**Search over pressure for a given shear modulus of GeTe (R3m)**

This section determines, by PBEsol calculations in VASP, the pressure that brings the shear modulus of GeTe (R3m) to 39.09 GPa with a tolerance of 0.70 GPa. Calculations can be run only at the following settings: 0, 1.5, 3 and 4.5 GPa.

A first calculation at 0 GPa returns 33.11 GPa. The first run was made at one end of the range of settings, and its value came out too low. Only settings on one side of it therefore remain, so 3 GPa was run next, giving 44.06 GPa.

A straight line through the last two runs reaches the target at about 1.6 GPa. The nearest available setting is 1.5 GPa, which gives 39.05 GPa. That lies within tolerance of the target of 39.09 GPa, and the search stops after three runs.